**Biaxial strain in the (100) plane as a control on the volume per atom of TaNbRu2 (P4/mmm)**

Using PBEsol in VASP, we look for the biaxial strain in the (100) plane that brings the volume per atom of TaNbRu2 (P4/mmm) to 16.18 Å³, allowing a tolerance of 0.05 Å³. It should be kept in mind that the calculations were restricted to -3, -1.5, 0, +1.5 and +3 %.

Starting at 0 %, the result is 15.57 Å³. The current value is too low, and the physics offers a clear guide here: stretching a crystal usually gives it more volume. Following this, the search turns to +1.5 %, where the value is 15.85 Å³.

A linear estimate from the last two results places the target near +3.3 %. We therefore run at +3 %, the closest available setting, and obtain 16.15 Å³. That result is close enough to the target, so no further runs are needed. In total the search took three runs.